The formation energy of 12 crystals that contain molybdenum is calculated one by one with PBEsol (unnamed code) until one reaches -0.63 eV/atom within 0.06 eV/atom.

Known values of mean nearest-neighbour distance from previous calculations, per candidate:

```
candidate	mean nearest-neighbour distance (Å)
ZrMoN2 (P4/mmm)	2.2075
Hf2TiMoN4 (I4/mmm)	2.1650
WMo2 (Fmmm)	2.7114
Ta3Mo3C5N (P2)	2.1900
MoO3 (ReO3 type)	1.8942
TaMo2CN2 (P-6m2)	2.1811
Zr2TiMoN4 (P3m1)	2.2109
TaMoN2 (P-6m2)	2.1908
VMoGe4 (Cmme)	2.6435
TiTaMo4 (Cmmm)	2.6990
ZrMoN (P3m1)	2.1469
CoIrMo (Imma)	2.5136
```

Previous results for crystals that contain molybdenum: larger mean nearest-neighbour distance, mostly higher formation energy. Used to order the candidates.

Start with Hf2TiMoN4: -1.48 eV/atom.

To bring the result up, CoIrMo is calculated next, with a larger mean nearest-neighbour distance of 2.5136 Å. It gives 0.02 eV/atom.

Too high, so the search moves to a smaller mean nearest-neighbour distance. Zr2TiMoN4, with 2.2109 Å, gives -1.24 eV/atom.

End of search, no crystal found. Bounds on mean nearest-neighbour distance implied by the results and the guiding rule: 2.2109 Å to 2.5136 Å. No untried candidate lies inside these bounds. Closest: Zr2TiMoN4 (-1.24 eV/atom).